To find the biaxial strain in the (001) plane for which the minimum direct gap of SnSiO4 (P2_1/c) equals 4.4 eV within 0.1 eV, we run a series of HSE06@PBE calculations in GPAW. The geometries were taken from an earlier relaxation carried out with r2SCAN. The choice is restricted to the settings -2.4, -1.2, 0, +1.2 and +2.4 %, since runs are possible at these values only.

The first run, at 0 %, gives 4.1 eV. The result lies below the target. To learn which way to go, we add a run at +1.2 %, which gives 3.9 eV. That step led away from the target. Trying -1.2 %, on the opposite side, gives 4.2 eV. A linear estimate through the two most recent results points to about -2.8 %. At -2.4 %, the nearest setting available, we get 4.4 eV. Since this lies within the tolerance, no further runs are needed.